We seek, among 9 crystals of space group R3m, a crystal whose maximum zone-centre phonon frequency without LO shift is 402.5 cm⁻¹ to within 20.0 cm⁻¹. Each candidate is calculated in turn using PET-OMAD-S in UPET. The bulk modulus of each candidate is known from earlier calculations and is listed below.

```
candidate   bulk modulus (GPa)
AlAgAu                  109.40
YAlN2                   132.65
GaInAsP                  62.86
HfTi3CN3                249.55
TiTaSiC                 180.36
RbLaAsCl                 28.88
Ga4InAs2N3              101.28
AlInP2                   73.25
CdRuBiP                  71.70
```

In earlier results for crystals of space group R3m, crystals with a higher bulk modulus mostly have a higher maximum zone-centre phonon frequency without LO shift. This rule, which applies to crystals of space group R3m, directs the search. Start with RbLaAsCl. The result is 173.5 cm⁻¹. The result is below target, so a higher bulk modulus is called for. Ga4InAs2N3 has 101.28 GPa and comes out at 620.8 cm⁻¹. A straight line through the last two results puts the target at a bulk modulus of about 65.95 GPa. Of the remaining candidates, GaInAsP comes nearest (62.86 GPa). It gives 335.8 cm⁻¹. The line through the two most recent results reaches the target near a bulk modulus of 71.85 GPa. We take CdRuBiP (71.70 GPa) and obtain 415.2 cm⁻¹. The condition is satisfied, and the search is complete after four runs.